Target volume per atom: a search over crystals of space group P2_1/c that contain phosphorus

Which of 9 crystals of space group P2_1/c that contain phosphorus has a volume per atom of 19.14 Å³, within 0.40 Å³? We compute the volume per atom one candidate at a time with PET-MAD-S 1.6 in UPET.

Listed below is the mean atomic mass of each candidate, already known:

| candidate | mean atomic mass (u) |
|---|---|
| SrPSe3 | 71.1 |
| RuP4 | 45.0 |
| Mg3P2O8 | 20.2 |
| AuP2 | 86.3 |
| ZnP2 | 42.4 |
| AgP2 | 56.6 |
| CuP2 | 41.8 |
| CdP4 | 47.3 |
| SnPSe3 | 77.3 |

Earlier results for crystals of space group P2_1/c that contain phosphorus show that those with a higher mean atomic mass mostly have a larger volume per atom, which guides the choice. For RuP4, the first candidate, the result is 15.66 Å³. Below the target, hence AgP2 next, whose mean atomic mass of 56.6 u is higher. Result: 18.98 Å³. AgP2 reaches 18.98 Å³, which meets the target.